Among 8 crystals that contain chlorine, one is sought whose volume per atom equals 18.766 Å³ to within 0.500 Å³. Candidates are calculated in turn with revPBE+D3(BJ), using Quantum ESPRESSO 7.5. The following table gives the mean atomic mass of every candidate, which is available beforehand:

| candidate | structure | mean atomic mass (u) |
|---|---|---|
| K3Ca2Cl7 | I4/mmm | 37.13 |
| Rb3Ca2Cl7 | I4/mmm | 48.73 |
| CdCl2 | P4_2/nmc | 61.10 |
| LiAlCl4 | P-4m2 | 29.29 |
| NaLiCl2 | P4/mmm | 25.21 |
| NaCl | rock salt | 29.22 |
| ZnCl2 | P4_2/nmc | 45.43 |
| LiCl | rock salt | 21.20 |

The selection is guided by a trend found earlier for crystals that contain chlorine: those with a higher mean atomic mass tend to have a larger volume per atom.

For Rb3Ca2Cl7, the first candidate, the calculation yields 32.589 Å³. Since the value is too high, LiCl is calculated next, its mean atomic mass (21.20 u) being lower. The result is 15.653 Å³. On a linear estimate from the two most recent results, the target corresponds to a mean atomic mass near 26.26 u. The closest remaining candidate is NaLiCl2, at 25.21 u. Its result is 18.993 Å³. Its value lies within the tolerance, and this crystal is accordingly the one that was sought. The search required three runs.